The question here is which of 10 crystals of space group R-3m has a product of resistivity and mean free path of 31.77 ×10⁻¹⁶ Ω m², within 2.00 ×10⁻¹⁶ Ω m². We calculate the product of resistivity and mean free path for one candidate at a time, using PBE in SIESTA 5.4.2.

From earlier calculations, the Fermi velocity of each candidate is already known. The values are listed below.

| candidate | mean Fermi velocity (×10⁵ m/s) |
|---|---|
| CuPt | 7.481 |
| LiAg | 10.266 |
| CaSi2 | 4.129 |
| Y2C | 2.173 |
| RuMo | 5.520 |
| Ba2N | 3.000 |
| CaGe2 | 4.639 |
| AuPt | 6.365 |
| Ca2N | 4.817 |
| RhRu | 5.916 |

In crystals of space group R-3m, as earlier results show, the product of resistivity and mean free path mostly decreases as the Fermi velocity becomes higher. This served as our guide in the search.

1. For CaGe2, the first candidate, the calculated product of resistivity and mean free path is 65.10 ×10⁻¹⁶ Ω m².
2. Since the value is too high, the next choice is CuPt, with a higher Fermi velocity of 7.481 ×10⁵ m/s. Its result is 8.22 ×10⁻¹⁶ Ω m².
3. A straight-line estimate through the latest two results gives a Fermi velocity of about 6.304 ×10⁵ m/s. Of the candidates not yet calculated, AuPt lies nearest, at 6.365 ×10⁵ m/s, and yields 8.41 ×10⁻¹⁶ Ω m².
4. Since the value is too low, the next choice is Ca2N, with a lower Fermi velocity of 4.817 ×10⁵ m/s. Its result is 31.88 ×10⁻¹⁶ Ω m².

This crystal is the one the search was after. Finding it took four runs in total.